### Finding the share of Si replaced by Sn that gives SiO2 (P6_322) a chosen mean nearest-neighbour distance

For SiO2 (P6_322), we look for the share of Si replaced by Sn that gives a mean nearest-neighbour distance of 1.9408 Å, to within 0.0200 Å. Each run is an r2SCAN calculation in VASP 6.6.1. The choice is restricted to 0, 25, 50, 75 and 100 %, since these are the only settings at which a run can be made.

The first run, at 50 %, gives 1.6661 Å. Too low, then. One point says nothing about direction, so we add a run at 75 % and obtain 1.7976 Å. Since we are closer but not yet there, the next run goes further, to 100 %. It gives 1.9301 Å. This result lies within the tolerance, which completes the search.

To keep track of the procedure, the table below shows every run in turn, from the first to the last.

```
share replaced (%)  mean nearest-neighbour distance (Å)
50                                               1.6661
75                                               1.7976
100                                              1.9301
```